At which strain along [0001] under uniaxial stress does the volume per atom of ZnHgTeSe (R3m) reach 29.62 Å³, within 0.02 Å³? Calculations with PBE in VASP answer this. Runs are available only at -3, -2, -1 and 0 %.

A first calculation at 0 % yields 30.04 Å³.

It is known that stretching a crystal usually gives it more volume. The value so far being too high, -1 % was chosen next and gave 29.90 Å³.

A linear estimate points to roughly -3.0 %, so the next run is at the nearest setting, -3 %. It gives 29.63 Å³.

The value is close enough to the target, so no further run is needed. The search took three runs.